The question here is which biaxial strain in the (0001) plane sets the in-plane stress of Cd2HgF6 (P-3m1) to 1.28 GPa, within 0.30 GPa, and we answer it with r2SCAN calculations in VASP. The available settings are -3, -1.5, +1.5 and +3 %, and no others.

Our first run uses +3 % and returns 2.78 GPa. The value so far is too high. Since more stretching needs more tensile stress, the next run moves to +1.5 %, which gives 1.48 GPa. This lies within the tolerance of the target, so the search ends.